The aim was to find the pressure at which the lattice parameter c of WS2 (R3m) reached 17.7568 Å, within 0.0400 Å. This was answered with PBE+D3(BJ) calculations in VASP 6.6.1. The set of settings was fixed in advance at 0, 1.5, 3 and 4.5 GPa, so runs could be made at these values only.

The search began at 0 GPa, which gave 18.1059 Å.

The result up to this point was too high, and pressure usually shortens the lattice parameters. The search therefore went on with 3 GPa, which gave 17.5093 Å.

A linear estimate from the last two runs put the target at about 1.8 GPa. The run was made at 1.5 GPa, the nearest available, and gave 17.7612 Å.

That met the target of 17.7568 Å within the tolerance, so the search stopped.